Target mean nearest-neighbour distance for TiTaC2 (R-3m): search over the biaxial strain in the (0001) plane

This section finds the biaxial strain in the (0001) plane that gives TiTaC2 (R-3m) a mean nearest-neighbour distance of 2.1766 Å. The tolerance is 0.0008 Å. PBEsol calculations in GPAW are used. Calculations can be done at -0.5, 0, +0.5 and +1 % only.

The search begins at 0 %, which gives 2.1818 Å. So far the value is too high. We know that stretching a crystal usually moves its atoms apart. The search therefore moves to -0.5 % and obtains 2.1765 Å. This value is within the tolerance of the target. The search took two runs in total. An interpolation between runs puts the exact value of 2.1766 Å at about -0.491 %.